The task is to find which of 9 crystals that contain scandium has an elastic constant C11 of 242 GPa, to within 6 GPa. The elastic constant C11 is calculated for one candidate at a time with PBE in VASP 6.6.1. The table below lists the volume per atom of every candidate, as obtained in earlier calculations.

```
candidate           volume per atom (Å³)
CaSc2SnO6 (R-3)                    13.55
ScGaN2 (R-3m)                      10.65
Sc2TeO2 (I4/mmm)                   16.52
Sc2PCl3 (P4/mmm)                   22.94
ScAs (rock salt)                   20.67
LaScAl2O6 (P-3m1)                  12.12
YScAl2O6 (P-3m1)                   11.30
ScInO3 (P6_3/mmc)                  13.23
ScZr3 (Cu3Au type)                 23.27
```

In crystals that contain scandium, earlier calculations show the elastic constant C11 tending to be lower when the volume per atom is larger. Candidates are chosen with this in mind.

1. Starting with Sc2PCl3, the elastic constant C11 comes out at 136 GPa.
2. Next comes CaSc2SnO6, chosen for its smaller volume per atom of 13.55 Å³ because the last result was too low, and it yields 245 GPa.

This crystal meets the requirement, and no further candidates need checking.